# Determination of the pressure at which Al2Au (antifluorite) attains a target lattice parameter a

The pressure at which the lattice parameter a of Al2Au (antifluorite) reaches 6.00 Å, within 0.01 Å, was sought by calculations at the PBEsol level with the unnamed code. Only the settings 0, 2.5, 5, 7.5 and 10 GPa can be used for the runs.

A first calculation was made at 10 GPa, yielding 5.86 Å. A value that is too low has been obtained up to this point. Since pressure usually shortens the lattice parameters, the setting 5 GPa is selected next, and the result is 5.92 Å.

A straight line through the last two runs reaches the target at about -1.7 GPa. The nearest available setting, 0 GPa, was used next and gave 6.00 Å. The tolerance is met, and the search is concluded with three runs in total.